Here the question is at which biaxial strain in the (001) plane the density of GaSb (zinc blende) comes to 5.40 g/cm³ (within 0.01 g/cm³). Calculations with PBE in VASP 6.6.1 provide the answer. Runs are available at -2, -1, 0, +1 and +2 % and at no other settings.

At 0 %, the starting point, the result is 5.30 g/cm³. The value so far is too low. Since stretching a crystal usually lowers its density, the next run moved to -1 %, which gave 5.36 g/cm³. The linear estimate based on the last two runs is about -1.7 %. Running at -2 %, the nearest setting on offer, gives 5.43 g/cm³. No available setting meets the tolerance. The target of 5.40 g/cm³ lies between the results for the neighbouring settings -2 % and -1 %, but neither is close enough. The nearer of the two is -2 %, at 5.43 g/cm³, and a straight line between the two results reaches the target at about -1.6 %.

All of the runs described above are summarised in the following table, in chronological order.

```json
[
  {"strain (%)": 0, "density (g/cm³)": 5.30},
  {"strain (%)": -1, "density (g/cm³)": 5.36},
  {"strain (%)": -2, "density (g/cm³)": 5.43}
]
```